**Looking through crystals that contain arsenic for a set minimum direct gap**

Here are 15 crystals that contain arsenic. We want one whose minimum direct gap comes to 2.205 eV, within 0.080 eV. Candidates are calculated one after another with PBE0@PBE in GPAW. A separate method, r2SCAN, was used to relax the structures first.

For every candidate, the mean atomic mass is already known:

| candidate | structure | mean atomic mass (u) |
|---|---|---|
| AlAs | wurtzite | 51.0 |
| K3Ag3As2 | R-3m | 73.8 |
| GaAl3As4 | Cc | 56.3 |
| BaSrCd4As4 | P-3m1 | 97.4 |
| BeGeAs2 | I-42d | 57.9 |
| Ga2AsP | P-4m2 | 61.3 |
| CsHgAs3O6 | R3 | 59.5 |
| SnAs2H5CI3 | Amm2 | 55.5 |
| AlGa2As3 | I-4m2 | 65.2 |
| Ga3As2P | Cc | 65.0 |
| BAsO4 | I-4 | 25.0 |
| GaAs | R-3m | 72.3 |
| B3Sb2As | Imm2 | 58.5 |
| GaAs | wurtzite | 72.3 |
| Al3SbAs2 | Cm | 58.8 |

Earlier results for crystals that contain arsenic show a pattern. Those with a higher mean atomic mass mostly have a smaller minimum direct gap. That helps steer the search.

Starting with SnAs2H5CI3, we get 2.536 eV. The result is too high. The next pick is Al3SbAs2, with a higher mean atomic mass of 58.8 u. It returns 2.392 eV. This is above the target. A candidate with a higher mean atomic mass should help, and Ga2AsP has one, at 61.3 u. Its result is 2.623 eV. With Ga2AsP, the value went the wrong way. The mean atomic mass clearly does not tell the whole story. We continue. Since the result is too high, we chose AlGa2As3, whose mean atomic mass is higher at 65.2 u, and obtained 2.213 eV. That makes this crystal the answer. It took four runs to find it.